The question for V2SeS3 (P-6m2) is at which biaxial strain in the (0001) plane its density reaches 4.580 g/cm³, within 0.010 g/cm³. We answer it with PBE+D3(BJ) calculations in GPAW. For this study, runs are limited to -1.5, 0, +1.5 and +3 %, with nothing in between.

At 0 %, the first result is 4.484 g/cm³. So far the result is too low. We know that stretching a crystal usually lowers its density, so that points to −1.5 % as the next setting. It gives 4.577 g/cm³. The search ends here after two runs: −1.5 % gives 4.577 g/cm³, within tolerance of the target of 4.580 g/cm³.